**SiGeO4 (Cmmm): pressure needed for a chosen density**

This search looks for the pressure that brings the density of SiGeO4 (Cmmm) to 5.235 g/cm³, within 0.009 g/cm³, using PBE in CP2K. The settings open to us are limited to 0, 2, 4, 6 and 8 GPa.

At 0 GPa the result is 5.106 g/cm³. Current result too low, and pressure raises the density, so the search moves to 2 GPa. Result: 5.152 g/cm³. Following a straight line through the last two runs, about 5.6 GPa should hit the target. At 6 GPa, the nearest setting available, the result is 5.237 g/cm³. This is within the tolerance, so the search ends.